We looked for the share of Sn replaced by Ge that brings the lattice parameter b of SiSn (C2/m) to 4.050 Å (tolerance 0.020 Å), calculating with PBE in CP2K. The settings open to us are limited to 0, 25, 50, 75 and 100 %.

Starting at 100 %, we obtain 3.971 Å.

Starting from an extreme setting gave a value below the target. That leaves only the settings on one side, and 75 % comes next, at 4.053 Å.

This is close enough to 4.050 Å, and the search ends after two runs.

By interpolation, the value 4.050 Å itself lies at about 75.9 %.